**Picking one of the crystals of space group Imm2 by its maximum zone-centre phonon frequency without LO shift**

We have 13 crystals of space group Imm2. We want one with a maximum zone-centre phonon frequency without LO shift of 532 cm⁻¹, give or take 10 cm⁻¹. Each candidate is calculated in turn with PBEsol in VASP 6.6.1.

Previous calculations already give one property for each candidate. That property is the bulk modulus. The table shows it.

```
candidate,bulk modulus (GPa)
AlGa2P2N,107.4
AlGa2As2P,75.5
Hf4NbC3N2,277.3
Ga5SbAs2P2,70.4
Si3GeSn2,67.1
Al3Sb2P,62.5
B3AsP2,159.7
GaInBAs3,77.0
Si9Ge,91.3
CuSi2P3,104.8
TaNbSb2,142.7
Al3PN2,145.6
AlGa4Sb5,52.4
```

Among crystals of space group Imm2, a higher bulk modulus mostly goes with a higher maximum zone-centre phonon frequency without LO shift. Earlier results show this. It guides which candidate to try next.

First candidate: Al3PN2, with a maximum zone-centre phonon frequency without LO shift of 652 cm⁻¹. We are above the target. We pick a crystal with a lower bulk modulus. That is CuSi2P3, with 104.8 GPa, and it gives 516 cm⁻¹. The linear estimate from the last two results is a bulk modulus of about 109.6 GPa. Among the remaining candidates, AlGa2P2N is nearest, with 107.4 GPa. The result is 528 cm⁻¹. This crystal is the one sought. The search took three runs.